The task here is to find the number of layers that brings the band gap of ZrSe2 (P6_3/mmc) to 0.4 eV, with a tolerance of 0.1 eV. The answer comes from calculations with PBE+D3(BJ) using VASP. Calculations are available only at the following settings: 1, 2, 3 and 5 layers.

We start at 1 layer and obtain 0.8 eV.

Since the first run already sat at one end of the range of settings and its value was too high, the remaining candidates all lie on one side of it. Of these, 3 layers comes next, and it gives 0.1 eV.

Since the target falls between the values at 1 layer and 3 layers, we try 2 layers, which lies between them, and obtain 0.4 eV.

The result lies within the tolerance, so no further runs are needed.